We sought, among 9 crystals that contain sulfur, one with a minimum direct gap of 1.15 eV, within 0.10 eV. The minimum direct gap was calculated for one candidate at a time, using mBJ in VASP. For the geometries, we relied on an earlier relaxation with PBEsol.

Each candidate's mean atomic mass, known in advance, appears in the table below.

<table>
<tr><th>candidate</th><th>structure</th><th>mean atomic mass (u)</th></tr>
<tr><td>CdPb3Se3S</td><td>R3m</td><td>125.4</td></tr>
<tr><td>Sr3SO2</td><td>P-3m1</td><td>54.5</td></tr>
<tr><td>MgCdS2</td><td>Cm</td><td>50.2</td></tr>
<tr><td>MgHg2Te2S</td><td>Imm2</td><td>118.8</td></tr>
<tr><td>MgZn2CdS4</td><td>P3m1</td><td>49.5</td></tr>
<tr><td>BeSO4</td><td>I-4</td><td>17.5</td></tr>
<tr><td>AgAsS2</td><td>R-3</td><td>61.7</td></tr>
<tr><td>Au2BiS3</td><td>P2_1/c</td><td>116.5</td></tr>
<tr><td>MgHg4S5</td><td>I-4m2</td><td>98.7</td></tr>
</table>

The choice of the next candidate was based on earlier results for crystals that contain sulfur, in which a higher mean atomic mass mostly accompanies a smaller minimum direct gap.

The first candidate, MgZn2CdS4, gives a minimum direct gap of 3.36 eV. Next, AgAsS2 was chosen for its higher mean atomic mass of 61.7 u, since the previous value was too high. It yields 1.73 eV. Being too high, the value calls for a higher mean atomic mass. For MgHg4S5, with 98.7 u, the result is 1.15 eV. No other candidates were needed, because this crystal meets the target of 1.15 eV within the tolerance.